**The work function of films with (100) faces: looking for a match**

The task is to find, among 9 films with (100) faces, a crystal with a work function of 4.58 eV give or take 0.02 eV. We work through the candidates one by one, using PBEsol in GPAW. The table below gives the mean nearest-neighbour distance for each candidate, taken from earlier calculations.

\begin{tabular}{lrrr}
\hline
candidate & crystal structure & film & mean nearest-neighbour distance (Å) \\
\hline
Al2CuPt(100) & P2\_1 & 9.5 Å & 2.4606 \\
Ti3Nb3Se2O10(100) & – & 10 Å, Se at the surface & 2.0212 \\
Be3Ni(100) & I4/mmm & 6.3 Å & 2.1659 \\
TiGa3(100) & – & 8 Å, Ga at the surface & 2.6732 \\
Ga13W6Ge2(100) & – & 14 Å, Ge at the surface & 2.6214 \\
W3Mo2(100) & C2/m & 10.6 Å & 2.6543 \\
Ta2AlGa4Sn(100) & – & 8 Å, Sn at the surface & 2.6998 \\
MnAlGe(100) & P4/nmm & 7.7 Å & 2.4775 \\
TiSe(100) & Pnma & 9.6 Å & 2.4918 \\
\hline
\end{tabular}

When choosing among films with (100) faces, it helps that a larger mean nearest-neighbour distance has mostly gone with a smaller work function in earlier results for such crystals. We let this guide the search. The search opens with Be3Ni(100), whose calculated work function is 4.76 eV. That is too high, so next we take a crystal with a larger mean nearest-neighbour distance: Al2CuPt(100), whose mean nearest-neighbour distance is 2.4606 Å. It gives 4.64 eV. Joining the last two results with a straight line points to a mean nearest-neighbour distance of about 2.6079 Å. Among the remaining crystals, Ga13W6Ge2(100) is closest with 2.6214 Å. It yields 4.57 eV. This crystal matches the target of 4.58 eV, so the search ends after three runs.